Search for the biaxial strain in the (001) plane that brings the electronic permittivity of Li3SbO4 (I4/mmm) to 3.866, within 0.008. The values are calculated with r2SCAN in the unnamed code. The geometries come from an earlier relaxation with PBEsol. Only the following settings are available: 0, +0.8, +1.6 and +2.4 %.

The first run is at 0 %. It gives 3.760.

The first run used a setting at one end of the range. Its result was too low. Only settings on one side remain. The next run uses +1.6 % and gives 3.862. That meets the tolerance, and the search stops after two runs.